This memo reports a search for the pressure at which Sc2CdSnO6 (P-6m2) has a mean nearest-neighbour distance of 2.0476 Å, to within 0.0010 Å. All runs use r2SCAN in VASP. Runs are available only at 0, 3, 6 and 9 GPa.

At 3 GPa, the starting point, the result is 2.0393 Å. Current result: too low. It is known that pressure usually brings the atoms closer together. That points to 0 GPa, which gives 2.0482 Å. The result meets the target (2.0476 Å) within tolerance. Search complete. For reference, interpolation gives about 0.20 GPa as the setting for exactly 2.0476 Å.